r2SCAN calculations in VASP locate the share of Sn replaced by Si that gives SnC (zinc blende) a lattice parameter a of 5.058 Å, within 0.030 Å. The setup permits calculations at 0, 25, 50, 75 and 100 % and at no other settings.

We start at 25 % and obtain 4.870 Å. That lies below the target. One run cannot show which way to move, so the next run goes to 50 % and gives 4.696 Å.

The last step goes the wrong way, so the next run moves to the other side, 0 %. It gives 5.051 Å. This lies within the tolerance around the target of 5.058 Å, so the search stops after three runs.